The target is a volume per atom of 25.4 Å³ for NaAuBr2 (R-3m), with a tolerance of 0.1 Å³. The setting varied is pressure. Each run is an r2SCAN calculation in GPAW 26.7.0. The choice of setting is limited to 0, 0.5, 1 and 2 GPa.

The first calculation is done at 2 GPa. It gives 24.1 Å³. So far the result is too low. Since pressure lowers the volume per atom, the search moves to 1 GPa. The value there is 24.7 Å³. A linear estimate from the last two runs puts the target near -0.17 GPa. The run is made at 0 GPa, the closest available setting. The result is 25.4 Å³. The search ends here, after three runs. The result is within the tolerance.